This section describes a search for the biaxial strain in the (11-20) plane that brings the electron–phonon coupling constant of NbB2 (P6/mmm) to 0.773, with a tolerance of 0.008. All runs use r2SCAN in the unnamed plane-wave code. Runs are restricted to the settings -1, 0, +1 and +2 %.

The search is started at 0 %, where 0.800 is found.

As the value exceeds the target and the direction of change is not yet known, a further run at +1 % is carried out. It yields 0.851.

The value moved away from the target. The setting is therefore changed in the opposite direction, to −1 %, where 0.768 is obtained.

This result is accepted as within the tolerance, and the search is concluded.

If the results are interpolated, a value of exactly 0.773 corresponds to a setting of about −0.84 %.

The runs described in this section are collected below in the sequence in which they were made.

| strain (%) | electron–phonon coupling λ |
|---|---|
| 0 | 0.800 |
| 1 | 0.851 |
| −1 | 0.768 |